Selecting from films with (100) faces that contain nitrogen by density of states near the Fermi level

In this example we search 11 films with (100) faces that contain nitrogen for a density of states near the Fermi level of 0.432 states/eV per atom, allowing 0.020 states/eV per atom, and we calculate the density of states near the Fermi level of one candidate at a time with r2SCAN in VASP.

Each candidate's mean nearest-neighbour distance is already available from earlier calculations, and the table below sets these values out.

```
candidate,crystal structure,film,mean nearest-neighbour distance (Å)
Zr2HfTi3N6(100),C2/m,9.3 Å,2.0945
CaN2(100),I4/mmm,7.1 Å,1.6228
ZrTiN(100),Pmn2_1,7.9 Å,2.0606
La2BiN(100),P4/nmm,7.2 Å,2.5856
ZrTi2N3(100),C2/m,13.0 Å,2.1036
Ti2VMoN2(100),Imm2,6.0 Å,1.9745
TaWN2(100),Imm2,4.3 Å,2.1015
Nb2CN(100),Imm2,4.5 Å,2.0954
ZrHf5N6(100),C2/m,6.8 Å,2.1984
HfTiN2(100),C2/m,9.3 Å,2.0821
Ta2W2CN3(100),Imm2,7.3 Å,2.1224
```

Within films with (100) faces that contain nitrogen, earlier results show that a lower density of states near the Fermi level is mostly found together with a larger mean nearest-neighbour distance, and we let this guide the choice.

For the first candidate, Nb2CN(100), the density of states near the Fermi level comes to 0.684 states/eV per atom. As the last result is too high, we pick ZrHf5N6(100), whose mean nearest-neighbour distance of 2.1984 Å is larger, and find 0.306 states/eV per atom. By a linear estimate from the last two results, the target should lie at a mean nearest-neighbour distance of about 2.1641 Å. The candidate left that comes nearest is Ta2W2CN3(100), with 2.1224 Å, and its result is 0.441 states/eV per atom. Since this is within the tolerance of the target, this crystal is the one we were looking for.